The question was which of 8 crystals of space group Cc had a volume per atom of 10.639 Å³, within 0.800 Å³. The volume per atom was calculated with PBE in GPAW 26.7.0, one candidate at a time. Already known for all candidates was the mean atomic mass, as shown in the following table.

```
candidate	mean atomic mass (u)
GaCuTeSe	84.96
Hf2SiN4	63.01
Si2GeN4	26.40
Ga2S3	47.13
Li2GeS3	30.45
Ga2Te3	104.45
Ga2Se3	75.27
BaPI	98.40
```

In choosing among the candidates, use was made of earlier results for crystals of space group Cc: those with a higher mean atomic mass had mostly shown a larger volume per atom.

The search began with BaPI, which gave 37.106 Å³. As the value was above the target, Si2GeN4 was calculated next, having a lower mean atomic mass, 26.40 u. It gave 10.450 Å³. This crystal matched the target, and the search was complete after two runs.